Search over strain along [001] under uniaxial stress for the target minimum direct gap of BaO2 (I4/mmm)

The goal is the strain along [001] under uniaxial stress that brings the minimum direct gap of BaO2 (I4/mmm) to 2.008 eV, with a tolerance of 0.006 eV. The runs use PBEsol in SIESTA. Only the settings -3, -2, -1 and 0 % are available for runs.

At 0 %, the first calculation yields 2.122 eV. Because the first run already sits at an extreme setting and its value is too high, the search can only move in one direction. The next run takes -1 % and yields 2.084 eV.

From a linear estimate on the last two points, the target lies at about -3.0 %. The run at the nearest setting, -3 %, gives 2.004 eV. With the result inside the tolerance around the target of 2.008 eV, the search finishes after three runs.